**Search among hafnium interstitials for a target defect formation energy**

Candidates: 13 hafnium interstitials. Target: a defect formation energy of 10.16 eV, within 0.30 eV. Method PET-OMat-S, code UPET 0.3.1, one candidate per run.

From earlier calculations, the maximum shift of a host atom values are as follows.

```
candidate,crystal structure,defect,max. shift of a host atom (Å)
HfH2,I4/mmm,"Hf interstitial, cell of 25 atoms",1.077
HfPtSi,Pnma,"Hf interstitial, cell of 25 atoms",2.067
HfAgGe,I4/mmm,"Hf interstitial, cell of 31 atoms",3.437
ZrHf4C5,C2/m,"Hf interstitial, cell of 31 atoms",0.512
HfPtBi,I4mm,"Hf interstitial, cell of 28 atoms",1.636
Hf2TiNiSi8,Pm,"Hf interstitial, cell of 25 atoms",1.347
ZrHfCN,R3m,"Hf interstitial, cell of 29 atoms",0.518
HfGe2,Cmcm,"Hf interstitial, cell of 31 atoms",0.518
ZrHfC2,R-3m,"Hf interstitial, cell of 29 atoms",0.457
Hf,fcc,"Hf interstitial, cell of 28 atoms",1.261
Zr4HfC2N3,R-3m,"Hf interstitial, cell of 31 atoms",0.646
YZr2Hf,P3m1,"Hf interstitial, cell of 49 atoms",2.344
Ba2ZrHfO6,Fm-3m,"Hf interstitial, cell of 41 atoms",0.603
```

In earlier results for hafnium interstitials, the defect formation energy is mostly lower when the maximum shift of a host atom is larger. This is used to choose the next candidate.

1. For the Hf interstitial in Hf2TiNiSi8, the first candidate, the defect formation energy comes out as 2.08 eV.
2. To bring the value up, the Hf interstitial in ZrHf4C5 is taken next, with a smaller maximum shift of a host atom of 0.512 Å. It gives 9.99 eV.

This crystal meets the criterion, so no further candidates are checked.